For ScAl3 (Cu3Au type), the biaxial strain in the (110) plane is varied until the density comes to 3.247 g/cm³ within 0.010 g/cm³. Runs use UPET 0.3.1 with PET-OMAD-S. Only the settings -4.5, -3, -1.5 and 0 % are available for runs.

At 0 %, the first calculation gives 3.099 g/cm³. The value is too low, and stretching a crystal usually lowers its density. The next setting is therefore -3 %, with a result of 3.242 g/cm³. The target is met at -3 %, with 3.242 g/cm³.